Search over biaxial strain in the (10-10) plane for In2AsP (R3m). Goal: mean nearest-neighbour distance 2.56 Å ± 0.01 Å. Each run uses r2SCAN in GPAW 26.7.0. Runs are available only at -1.5, 0, +1.5 and +3 %.

Run 1 at +3 % yields 2.60 Å. The value is too high. Since stretching a crystal usually moves its atoms apart, the next setting is 0 %, which gives 2.58 Å. Not far enough yet. Continuing in the same direction to -1.5 %: 2.56 Å. The result lies within tolerance. Total: three runs.